Which of 9 films that contain cobalt has a density of states near the Fermi level of 1.0 states/eV per atom, within 0.1 states/eV per atom? To find out, the density of states near the Fermi level is calculated with PBEsol in Quantum ESPRESSO, one candidate at a time.

Each candidate's mean nearest-neighbour distance has been calculated before. The values are as follows.

| candidate | crystal structure | film | mean nearest-neighbour distance (Å) |
|---|---|---|---|
| CoNi(110) | P4/mmm | 5.2 Å | 2.4127 |
| Ti4AlCoN2(11-20) | P-6m2 | 4.4 Å | 2.1137 |
| Ti2Co2NiSi4(11-20) | P3m1 | 7.5 Å | 2.2994 |
| BaCoNiAs2(100) | I-4m2 | 4.0 Å | 2.4197 |
| V2CoSe4(010) | C2/m | 5.0 Å | 2.3235 |
| FeCo(010) | Cmme | 4.0 Å | 2.3557 |
| Co5Pt(001) | P2/m | 18.4 Å | 2.4462 |
| LaCoAgGe2(100) | I-4m2 | 4.2 Å | 2.4312 |
| Ca3Co6Ge2As4(101) | – | 11 Å, Ge at the surface | 2.3614 |

Within films that contain cobalt, earlier results link a larger mean nearest-neighbour distance to a higher density of states near the Fermi level in most cases. That link steers the choice.

First up is LaCoAgGe2(100), which gives 0.7 states/eV per atom.

The value falls short, which calls for a larger mean nearest-neighbour distance. Next comes Co5Pt(001), with 2.4462 Å, and it yields 1.1 states/eV per atom.

This crystal meets the target, and the search stops here.